At what biaxial strain in its plane does the film height of TaS2 (single layer) come to 2.89 Å, within a tolerance of 0.01 Å? This is settled by calculations at the PET-MAD-S 1.6 level in UPET. Calculations are, however, available only at 0, +0.75, +1.5 and +3 %, so the answer must be drawn from these settings alone.

The first run, at +1.5 %, gives 2.94 Å. The result lies above the target, but one run cannot indicate the direction to move. A second run at +0.75 % gives 2.97 Å. On a linear estimate, the target should be met at approximately +2.75 %. The closest setting on offer is +3 %, and there the result is 2.90 Å. This agrees with the target of 2.89 Å to within the tolerance, and the search ends after three runs.